Selection of crystals that contain hafnium by volume per atom

Calculations with r2SCAN in VASP are used to search 9 crystals that contain hafnium for a volume per atom of 10.93 Å³, within 0.20 Å³. One candidate is calculated at a time.

The mean atomic mass of each candidate is already known and is listed below.

```json
[
  {"candidate": "Zr3Hf4N7", "structure": "R-3m", "mean atomic mass (u)": 77.5},
  {"candidate": "MgHf2ZnO6", "structure": "R3", "mean atomic mass (u)": 54.3},
  {"candidate": "Hf2WC3", "structure": "I4/mmm", "mean atomic mass (u)": 96.1},
  {"candidate": "HfTiAl4O10", "structure": "Amm2", "mean atomic mass (u)": 30.9},
  {"candidate": "Hf2SiSnO8", "structure": "Cmmm", "mean atomic mass (u)": 52.6},
  {"candidate": "HfTi7O16", "structure": "P1", "mean atomic mass (u)": 32.1},
  {"candidate": "Hf3WSi5Ge3", "structure": "P2", "mean atomic mass (u)": 89.8},
  {"candidate": "LaHfNO2", "structure": "I2_12_12_1", "mean atomic mass (u)": 72.7},
  {"candidate": "HfNi", "structure": "Cmcm", "mean atomic mass (u)": 118.6}
]
```

For crystals that contain hafnium, earlier results indicate that the volume per atom is mostly larger where the mean atomic mass is higher. This trend is used to select the next candidate.

Starting with LaHfNO2, the calculation yields a volume per atom of 13.80 Å³.

The result lies above the target, so HfTi7O16 is taken next because of its lower mean atomic mass of 32.1 u. It gives 11.03 Å³.

The crystal sought has thus been found after two runs.